The aim is to find the biaxial strain in the (0001) plane that gives ScGaIn2O6 (R3) a minimum direct gap of 2.12 eV, within 0.02 eV. This is worked out with a series of calculations using PBE in Quantum ESPRESSO. Results can be obtained for -1.2, 0, +1.2 and +2.4 % and nothing in between.

We start at 0 % and get 2.42 eV.

It is too high so far, but one run alone cannot tell us which way to move. A second run at +2.4 % gives 2.13 eV. With this result inside the tolerance, the search is complete after two runs.